### Search among crystals of space group P4/nmm for a target maximum zone-centre phonon frequency without LO shift

Goal: find among 11 crystals of space group P4/nmm a crystal whose maximum zone-centre phonon frequency without LO shift is 252 cm⁻¹, within 40 cm⁻¹. Each candidate was calculated separately with PBE in Quantum ESPRESSO. The table below lists the volume per atom of each candidate, taken from earlier calculations.

| candidate | volume per atom (Å³) |
|---|---|
| CaHCl | 18.116 |
| LaOF | 16.302 |
| KMgAs | 27.423 |
| SrHCl | 19.911 |
| PbBrCl | 31.673 |
| BaBrCl | 33.286 |
| InBi | 31.040 |
| NbPO5 | 12.600 |
| BaHCl | 23.764 |
| CsNaSe | 34.673 |
| BaIF | 30.369 |

Earlier results for crystals of space group P4/nmm showed that those with a larger volume per atom mostly have a lower maximum zone-centre phonon frequency without LO shift. This guided the choice of candidates.

For SrHCl, the first candidate, the result was 928 cm⁻¹.

Too high. The next candidate, BaBrCl, had a larger volume per atom of 33.286 Å³ and came out at 189 cm⁻¹.

The last two results, on a straight line, pointed to a volume per atom of about 32.146 Å³. Among those left, PbBrCl (31.673 Å³) was nearest. Its result was 160 cm⁻¹.

For PbBrCl, the value moved away from the target, which showed that the volume per atom was not the only factor. We carried on with the search. Since the result was too low, we chose BaIF, with a smaller volume per atom (30.369 Å³). Its result was 241 cm⁻¹.

So this was the crystal in question, found after four runs.